We look for the pressure at which LiGa2Ir (Heusler) has a Grüneisen parameter of 1.822, within 0.003. The runs use PET-OMAD-S in UPET 0.3.1. The available settings are 0, 3, 6, 9 and 12 GPa. No other settings can be run.

First run: 0 GPa, giving 1.901.

The first run used an end setting and gave a value that was too high. Only settings on one side remain. The next is 3 GPa, which gives 1.865.

The linear estimate is about 6.6 GPa. We use 6 GPa, the nearest setting, and obtain 1.844.

A straight line through the last two points gives about 9.1 GPa. The nearest available setting is 9 GPa. It yields 1.828.

Right direction, but too short. We continue to 12 GPa and get 1.814.

Neighbouring settings 9 GPa and 12 GPa bracket the target of 1.822. Neither result is close enough. The nearer one is 9 GPa, with 1.828. A straight line between them meets the target at about 10.3 GPa.

Here are all the runs, in the order they were carried out.

```
pressure (GPa)  Grüneisen parameter at 300 K
0                                      1.901
3                                      1.865
6                                      1.844
9                                      1.828
12                                     1.814
```